We wish to know the pressure at which the density of ScTaPb2O6 (P4/mmm) comes to 8.866 g/cm³, give or take 0.020 g/cm³. Calculations with PBE, carried out in VASP, will settle the question. Only the settings 0, 2, 4 and 8 GPa can be computed. Intermediate values are not available.

Starting at 2 GPa, the result is 8.980 g/cm³. Our value is too high at this stage. Since pressure raises the density, the next setting to try is 0 GPa, and it gives 8.869 g/cm³. This meets the target of 8.866 g/cm³ within the tolerance, and the search ends after two runs.